Task: find which of 13 crystals of space group P3m1 has a minimum direct gap of 2.22 eV within 0.10 eV, calculating the minimum direct gap with r2SCAN in the unnamed code for one candidate at a time. From earlier calculations, the candidates have the following formation energies.

<table>
<tr><th>candidate</th><th>formation energy (eV/atom)</th></tr>
<tr><td>MgCd3Se2S2</td><td>-0.99</td></tr>
<tr><td>B2PN</td><td>-0.29</td></tr>
<tr><td>MgZn3SeS3</td><td>-1.11</td></tr>
<tr><td>Si5Sn</td><td>0.11</td></tr>
<tr><td>MgZn2Cd3O6</td><td>-1.56</td></tr>
<tr><td>LaYO3</td><td>-3.73</td></tr>
<tr><td>YAlN2</td><td>-1.43</td></tr>
<tr><td>ZnCd3Hg2Te6</td><td>-0.42</td></tr>
<tr><td>CaZnO2</td><td>-2.24</td></tr>
<tr><td>MgZn5O6</td><td>-1.84</td></tr>
<tr><td>AlGaInN3</td><td>-0.69</td></tr>
<tr><td>AlAgO2</td><td>-2.12</td></tr>
<tr><td>Mg2Zn2TeS3</td><td>-1.09</td></tr>
</table>

Guide: for crystals of space group P3m1, earlier results show a smaller minimum direct gap mostly where the formation energy is higher.

The first candidate is B2PN, with a minimum direct gap of 1.10 eV.

Below the target, so a lower formation energy is needed: MgZn3SeS3, at -1.11 eV/atom, gives 2.24 eV.

This crystal is therefore the answer, found after two runs.